## Biaxial strain in the (0001) plane needed for a chosen effective electron mass in Rb4TiPtBr12 (P-3m1)

Goal: find the biaxial strain in the (0001) plane that gives Rb4TiPtBr12 (P-3m1) an effective electron mass of 0.71 mₑ, to within 0.01 mₑ. Each run is a PBEsol calculation in GPAW. We can only run the calculations at -1.6, -0.8, 0, +0.8 and +1.6 %.

We start at 0 %. The result is 0.76 mₑ.
The value is too high, but the direction is not yet known. A second run at -0.8 % gives 0.73 mₑ.
From the last two runs, a straight line hits the target at roughly -1.33 %. At -1.6 %, the closest setting, the result is 0.70 mₑ.
This lies within the tolerance of the target. The search took three runs.